Using SevenNet-l3i5 in SevenNet, the density is calculated for one candidate after another, in order to find which of 12 crystals of space group Pmn2_1 reaches 10.3 g/cm³ within 0.2 g/cm³.

The following table gives the mean atomic mass of all candidates, as known beforehand.

<table>
<tr><th>candidate</th><th>mean atomic mass (u)</th></tr>
<tr><td>GeSnO4</td><td>42.56</td></tr>
<tr><td>NiPdGe2</td><td>77.59</td></tr>
<tr><td>NiPtSi2</td><td>77.49</td></tr>
<tr><td>MnCdS2</td><td>57.87</td></tr>
<tr><td>Co2SiGe</td><td>54.65</td></tr>
<tr><td>SrIr2PbO6</td><td>77.53</td></tr>
<tr><td>HgSO4</td><td>49.44</td></tr>
<tr><td>CrCoB2</td><td>33.14</td></tr>
<tr><td>CaPbH4</td><td>41.88</td></tr>
<tr><td>PdPtSiGe</td><td>100.55</td></tr>
<tr><td>NiRuSiGe</td><td>65.12</td></tr>
<tr><td>TiNiSi2</td><td>40.68</td></tr>
</table>

Earlier results for crystals of space group Pmn2_1 show that those with a higher mean atomic mass mostly have a higher density. This guides the choice of candidates.

For HgSO4, the first candidate, the calculation gives 6.0 g/cm³. As the value falls short of the target, the next candidate should have a higher mean atomic mass. This is PdPtSiGe, at 100.55 u, which gives 10.4 g/cm³. The result matches the target of 10.3 g/cm³ within the tolerance, so this crystal is the one looked for, found after two runs.